### Target pressure for Y (hcp), varying the uniaxial strain along z

For Y (hcp), the uniaxial strain along z is varied until the pressure is 1.1 GPa within 0.1 GPa. Each run is a PBEsol calculation in the unnamed plane-wave code. Runs are possible only at -3, -2.5, -2, -1.5, -1, -0.5, +0.5, +1, +1.5, +2, +2.5 and +3 %.

At −1.5 % the result is 0.7 GPa. Stretching a crystal lowers the pressure in it. With the current value too low, that points to −2.5 %, which gives 1.1 GPa. Target reached within the tolerance after two runs, so no further runs are needed.